Search among crystals of space group Pm for a crystal with a given effective electron mass

Among 12 crystals of space group Pm, we look for one with an effective electron mass of 0.51 mₑ within 0.03 mₑ, calculating candidates one at a time with PBEsol in VASP 6.6.1. Before the calculations, each structure was relaxed with PBE.

Earlier calculations give the following values of minimum direct gap for the candidates.

```
candidate   minimum direct gap (eV)
Mg3Cd5O8                       0.54
ScAl2InN4                      2.08
HfGe5N8                        1.51
AlGa4In3P8                     0.93
Ge5SnN8                        1.28
MgZn7O8                        0.86
Zn5Ge3O8                       1.63
Y2SiGeO7                       4.11
Ta2NbVO10                      1.53
Zr2As3PS12                     1.10
Si7SnC8                        1.47
Al2InBN4                       1.96
```

Among crystals of space group Pm, a larger minimum direct gap has mostly gone with a larger effective electron mass in earlier results. The choice is guided by this.

Al2InBN4 comes first and gives 0.27 mₑ. Being too low, the result calls for a larger minimum direct gap. ScAl2InN4, with 2.08 eV, gives 0.25 mₑ. The result for ScAl2InN4 runs against the rule of thumb and lies further from the target, so more than the minimum direct gap matters. We continue. A larger minimum direct gap should raise the result, so Y2SiGeO7 (4.11 eV) is calculated next, giving 0.49 mₑ. This is the crystal sought, and the search ends.